A search for a target minimum direct gap of ZnS (zinc blende) by adjusting the biaxial strain in the (001) plane

Using PBEsol in VASP, we search for the biaxial strain in the (001) plane that gives ZnS (zinc blende) a minimum direct gap of 2.002 eV, within 0.009 eV. The choice is limited to -1, 0, +1 and +2 %, because runs were possible only at these settings.

At 0 %, the first calculation gives 2.087 eV.
Because the value is too high and one run gives no direction, a second calculation is done at −1 %. The result is 2.094 eV.
Because the last step went the wrong way, the next run is at +2 % instead. The result is 1.922 eV.
The last two runs give a linear estimate of about +0.6 %. The nearest setting to this is +1 %, where the result is 2.002 eV.
This is within the tolerance, so the search ended after four runs.